# Strain along [100] under uniaxial stress as a control on the volume per atom of ZrTaW2Si8 (C222)

For ZrTaW2Si8 (C222), the question is which strain along [100] under uniaxial stress yields a volume per atom of 14.07 Å³ within 0.01 Å³. Calculations with PBEsol, carried out in the unnamed plane-wave code, provide the answer. No settings other than -3, -2, -1 and 0 % were considered in the runs.

The search opens with a run at 0 %, which gives 14.30 Å³. The current value is too high, and the physics offers a clear guide here: stretching a crystal usually gives it more volume. Following this, the search turns to -1 %, where the value is 14.22 Å³. A straight line through the last two runs reaches the target at about -2.9 %. The nearest available setting is -3 %, which gives 14.07 Å³. This meets the target of 14.07 Å³ within the tolerance, which concludes the search after three runs.